A band gap of 4.6 eV, within 0.2 eV, is the target for a search among 12 crystals of space group P1. The calculations use PBEsol in SIESTA 5.4.2, one candidate after another. All structures come from an earlier relaxation with r2SCAN.

The table lists the known mean atomic mass of every candidate.

| candidate | mean atomic mass (u) |
|---|---|
| Zn2Ge2SbAsP2 | 67 |
| Al2Ga4As3P3 | 54 |
| Li4Al3GaO8 | 19 |
| Hf3Si6Ge3N16 | 41 |
| Zn2Sn2SbAsP2 | 78 |
| AlGa2InSb4 | 96 |
| Si3CO8 | 19 |
| Zn2SnPbSb2As2 | 106 |
| ScTa2AlO8 | 47 |
| Zn2Si2SbAsP2 | 56 |
| Zn2Pb2SbAsP2 | 100 |
| Cu5SbAsO10 | 40 |

Earlier results for crystals of space group P1 show that those with a higher mean atomic mass mostly have a smaller band gap. This guides the choice among the candidates.

First comes Zn2SnPbSb2As2. Its band gap is 0.0 eV. Too low, so the search moves to a lower mean atomic mass. The choice is Hf3Si6Ge3N16, with 41 u, which gives 2.9 eV. The value is too low. With a lower mean atomic mass of 19 u, Li4Al3GaO8 is next and gives 4.5 eV. This is the crystal that was looked for, and the search stops here.